Which of 12 crystals of space group R32 has a formation energy of −1.5060 eV/atom, within 0.1000 eV/atom? We calculate the formation energy for one candidate at a time with PBEsol in VASP. The mean atomic mass of every candidate is already known and is listed below.

| candidate | mean atomic mass (u) |
|---|---|
| CoSnO3 | 45.1 |
| CaHfCo2O6 | 43.2 |
| Ta3Nb3Sn2 | 132.4 |
| Hf2ZnHgO6 | 71.9 |
| AlBiO3 | 56.8 |
| BaAl2B2O7 | 27.1 |
| CrBiO3 | 61.8 |
| Ni3Se2 | 66.8 |
| Zr3Ta2Al | 110.4 |
| SrHfTi2O6 | 45.8 |
| LaSc2InO6 | 44.0 |
| RbLiNb2O6 | 37.4 |

Among crystals of space group R32, a higher mean atomic mass has mostly gone with a higher formation energy in earlier results. The search uses this to choose candidates.

Starting with Zr3Ta2Al, we get 0.0419 eV/atom. Since the value is above the target, the next choice is Ni3Se2, whose mean atomic mass is lower at 66.8 u. The result is −0.3129 eV/atom. The result exceeds the target. We pick a crystal with a lower mean atomic mass, RbLiNb2O6 at 37.4 u, and obtain −2.5346 eV/atom. A straight line through the last two results puts the target at a mean atomic mass of about 51.0 u. Of those left, SrHfTi2O6 comes nearest (45.8 u), and it gives −3.0467 eV/atom. Against expectation, SrHfTi2O6 moved the result away from the target. The mean atomic mass alone does not decide, and the search continues. We need a higher value and therefore a higher mean atomic mass. The next candidate, CrBiO3 (61.8 u), yields −1.4689 eV/atom. This is the crystal the search was looking for.